Strain along [001] under uniaxial stress and the density of TaRuO4 (P2_1/c)

Calculations with PBEsol in VASP 6.6.1 are used to find the strain along [001] under uniaxial stress at which TaRuO4 (P2_1/c) attains a density of 9.52 g/cm³, to within 0.01 g/cm³. Calculations are available only at the settings 0, +1.2, +2.4 and +3.6 %.

The search begins at +3.6 %, where the result is 9.43 g/cm³. Physical reasoning fixes the next step. The present value is too low, and stretching a crystal usually lowers its density, so the search continues with +2.4 %, giving 9.46 g/cm³.

Following a straight line through the two latest results leads to about 0.0 %. The nearest setting, 0 %, produces 9.52 g/cm³. This is within the tolerance, and the search ends after three runs.